### Pressure as a means to set the lattice parameter a of SrSnPb2 (P4/mmm)

This search seeks the pressure at which the lattice parameter a of SrSnPb2 (P4/mmm) equals 4.921 Å within 0.003 Å, computed with r2SCAN in VASP. The accessible settings are restricted to 0, 0.5, 1 and 1.5 GPa.

The first run, at 0 GPa, gives 4.956 Å.

With the value too high, the next step follows from physics: pressure usually shortens the lattice parameters. Hence 0.5 GPa, giving 4.939 Å.

A straight line through the last two runs reaches the target at about 1.03 GPa. The nearest available setting, 1 GPa, gives 4.922 Å.

This is within tolerance of the target, and no further runs are needed.